We searched for the biaxial strain in the (100) plane that gave MoB (I4_1/amd) a mean nearest-neighbour distance of 2.0887 Å, within 0.0009 Å. The calculations used PET-OMAD-S in UPET. Runs were possible only at 0, +1, +2 and +3 %.

The first run was at +2 %. It gave 2.0912 Å. The current value was too high. The next step followed from the fact that stretching a crystal usually moves its atoms apart. We chose 0 %. It gave 2.0823 Å. A straight line through the last two runs reached the target at about +1.4 %. The nearest available setting was +1 %. It gave 2.0866 Å. The search ended without a match. +1 % and +2 % sat next to each other, and the target of 2.0887 Å lay between their results. Both missed the tolerance. +1 % was closer and gave 2.0866 Å. Straight-line interpolation placed the target near +1.5 %.